**The minimum direct gap of crystals that contain tin and a search for a target value**

I have 11 crystals that contain tin to choose from and want one with a minimum direct gap of 1.59 eV, within 0.06 eV. The minimum direct gap is calculated with PBE in GPAW 26.7.0 with local orbitals, candidate by candidate. The following list shows the mean atomic mass of all candidates, which is available before the search begins.

| candidate | structure | mean atomic mass (u) |
|---|---|---|
| SiSnCO6 | P2 | 28.31 |
| Sn2PbTe2Se | P2_1/m | 129.80 |
| SnSiO4 | R-3m | 35.13 |
| SnSiO4 | C2 | 35.13 |
| HfZn4SnO8 | P2/m | 49.05 |
| MgSnO2 | Ama2 | 43.75 |
| Mg4SiSnO8 | F-43m | 26.57 |
| SnSiO4 | P2 | 35.13 |
| SnSiO4 | Fmmm | 35.13 |
| SnSiO4 | I4_1/a | 35.13 |
| Si3SnO8 | P2/m | 27.58 |

Earlier results on crystals that contain tin link a higher mean atomic mass to a smaller minimum direct gap in most cases, and I rely on that when picking candidates.

I start with SnSiO4 (P2), whose minimum direct gap comes out as 2.62 eV.

Since the value is too high, I choose a crystal with a higher mean atomic mass, namely HfZn4SnO8 at 49.05 u. Its result is 1.50 eV.

From the last two results, a straight line suggests a mean atomic mass near 47.93 u. I take MgSnO2, the nearest of those left at 43.75 u, and obtain 1.53 eV.

This crystal meets the requirement, so no further candidates need to be checked.